This memo tracks a search through 15 crystals that contain oxygen for a volume per atom of 12.49 Å³, within 0.20 Å³. Each candidate is run separately with MACE-MPA-0 in MACE.

The mean atomic mass of each candidate is already known and is listed below.

```
candidate    structure  mean atomic mass (u)
Y2AlInO6            R3                    42
MgZn5O6             C2                    37
Mg2ZnO3           C2/m                    27
HfTiS2O2          Cmmm                    54
Mg2Sb3AsO12       Cmm2                    38
CsKNb2O6           R3m                    45
Ga2PbO4           Ama2                    59
KYMn2O6          P-6m2                    33
KRu2BiO6        P4/mmm                    55
Mg3GeO4           Cmmm                    26
BaSrZrTiO6    P4_2/mmc                    46
ScAlBi2O6        P-6m2                    59
BaTiO3            Amm2                    47
Li2TiO3           Immm                    18
ScZnAuO4           R3m                    53
```

Earlier results for crystals that contain oxygen show that a higher mean atomic mass mostly goes with a larger volume per atom. We use that to guide the choice.

1. Starting with KYMn2O6, we get a volume per atom of 11.90 Å³.
2. The result is below target, so a higher mean atomic mass is called for. MgZn5O6 has 37 u and comes out at 12.37 Å³.

This crystal fits the requirement, which wraps up the search after two runs.